**Search among crystals that contain strontium for a set elastic constant C11**

The search covers 14 crystals that contain strontium, and ends when a candidate with an elastic constant C11 of 101.78 GPa, within 10.00 GPa, is found. Each PBEsol calculation is done in GPAW.

Previously calculated values of the formation energy are as follows for each candidate.

| candidate | formation energy (eV/atom) |
|---|---|
| SrHfS3 (P3m1) | -1.65 |
| Sr2AgPtAs2 (P-6m2) | -0.88 |
| SrSi2 (P4_332) | -0.41 |
| SrPt2O6 (P-31m) | -1.08 |
| SrSiAs2 (I-42d) | -0.61 |
| SrSe (rock salt) | -2.07 |
| BaSrZr2O6 (P4/mmm) | -3.36 |
| SrMgGe (half-Heusler) | -0.43 |
| BaSrHf2O6 (P4/mmm) | -3.39 |
| SrSi2 (P4_132) | -0.41 |
| Sr3SeO2 (P-3m1) | -2.42 |
| SrGa2 (P6/mmm) | -0.50 |
| CsSr2AsI2 (P-6m2) | -1.48 |
| RbSr2AsI2 (P-6m2) | -1.47 |

In earlier results for crystals that contain strontium, those with a higher formation energy have mostly had a lower elastic constant C11. This trend, which holds for crystals that contain strontium, is used to guide the choice.

First, Sr2AgPtAs2 is calculated: 148.18 GPa.

Since this lies above the target, the next candidate is SrSi2 (P4_332), with a higher formation energy of -0.41 eV/atom. It gives 87.43 GPa.

Drawing a straight line through the two latest results gives a formation energy of about -0.52 eV/atom. SrGa2, with -0.50 eV/atom, is the nearest of those remaining and gives 111.32 GPa.

This is the crystal that matches 101.78 GPa, so the search finishes here.